Of 13 films with (100) faces, one is sought whose ionisation energy comes to 6.62 eV, within 0.08 eV. Each candidate is calculated in turn with PBE in Quantum ESPRESSO.

Earlier calculations give the band gap of each candidate:

```
candidate        crystal structure                    film  band gap (eV)
AlGa3InP5(100)                   –  9 Å, In at the surface            1.3
BaClF(100)                  P4/nmm                   4.4 Å            5.6
CdHg4Te5(100)                I-4m2                   4.7 Å            1.3
Pb5TeS4(100)                  C2/m                  12.4 Å            0.8
Ge3Sn(100)                  Pmn2_1         8.4 Å, H-capped            1.1
GaInP2(100)                 Pmn2_1                   4.0 Å            2.0
GaIn2As2P(100)                Imm2                   6.3 Å            0.5
Sr2MgWO6(100)                 I4/m                   5.6 Å            2.7
Zn4CdTe4S(100)                Imm2                   6.5 Å            1.7
AlInO3(100)                   C2/m                  19.2 Å            2.4
Sc2Al3GaN6(100)               C2/m                  13.6 Å            0.8
Al5As4P(100)                  Imm2                   6.0 Å            0.3
Al5As2P3(100)                 Imm2                   7.9 Å            1.4
```

The search is guided by a trend seen in earlier results for films with (100) faces: where the band gap is larger, the ionisation energy is mostly higher as well.

The search starts with AlGa3InP5(100), which gives 4.50 eV. To raise the result, a crystal with a larger band gap is taken: BaClF(100) (5.6 eV). Its result is 7.39 eV. Too high, so the search moves to a smaller band gap. The choice is AlInO3(100), with 2.4 eV, which gives 6.60 eV. This crystal meets the target of 6.62 eV within the tolerance and is the one that was looked for.